## Tuning the strain along [001] under uniaxial stress to reach a chosen volume per atom in ZnSiN2 (Pna2_1)

Which strain along [001] under uniaxial stress brings the volume per atom of ZnSiN2 (Pna2_1) to 10.37 Å³? We accept anything within 0.01 Å³. To find out, we run PBE+D3 in SIESTA 5.4.2. Nothing between the listed points is computed. The available settings are -3, -2, -1 and 0 %.

Start with 0 %. The value comes out at 10.41 Å³. The value came out too high. What we know is that stretching a crystal usually gives it more volume. So -2 % is the sensible next step. It gives 10.30 Å³. Draw a straight line through the last two runs. It hits the target at about -0.7 %. The nearest setting we can use is -1 %, and it gives 10.35 Å³. We have bracketed 10.37 Å³ between -1 % and 0 %. There is no setting between these two. Neither result is close enough. The best we have is -1 %, at 10.35 Å³. Interpolating linearly, the target would sit at about -0.7 %.